The aim here is to find which of 10 crystals of space group P3m1 has a density of 7.548 g/cm³ within 0.100 g/cm³, calculating the density with PBEsol in VASP for one candidate at a time.

The mean atomic mass, already known for each candidate, is listed in the following table.

<table>
<tr><th>candidate</th><th>mean atomic mass (u)</th></tr>
<tr><td>Zn4Hg2TeSe5</td><td>98.8</td></tr>
<tr><td>ZrMoN</td><td>67.1</td></tr>
<tr><td>Zn2HgTeS2</td><td>87.2</td></tr>
<tr><td>GaB3Sb2As2</td><td>61.9</td></tr>
<tr><td>In3NiPd</td><td>101.9</td></tr>
<tr><td>La5AlO9</td><td>57.7</td></tr>
<tr><td>Ga3AsP2</td><td>57.7</td></tr>
<tr><td>Al3Ga5N8</td><td>33.9</td></tr>
<tr><td>Mg3TeSeS</td><td>51.9</td></tr>
<tr><td>CoIrRuSi6</td><td>57.9</td></tr>
</table>

Earlier results for crystals of space group P3m1 show that those with a higher mean atomic mass mostly have a higher density, and this guided the choice of candidates.

The search begins with GaB3Sb2As2, which gives a density of 5.734 g/cm³.

The value is too low, which points to a crystal with a higher mean atomic mass, and Zn2HgTeS2, whose mean atomic mass is 87.2 u, yields 6.072 g/cm³.

As the result falls short of the target, In3NiPd, with a higher mean atomic mass of 101.9 u, is calculated next and gives 9.138 g/cm³.

From a straight line through the last two results, the target should lie at a mean atomic mass of about 94.3 u. Among the remaining crystals, Zn4Hg2TeSe5, at 98.8 u, is closest and gives 6.467 g/cm³.

No untried candidate lies in the range where the search now points. The results so far, read together with the guiding rule, indicate a mean atomic mass between 98.8 u and 101.9 u for the wanted crystal, and every candidate not yet computed lies outside it. The search therefore concludes here, with Zn4Hg2TeSe5 at 6.467 g/cm³ as the closest result.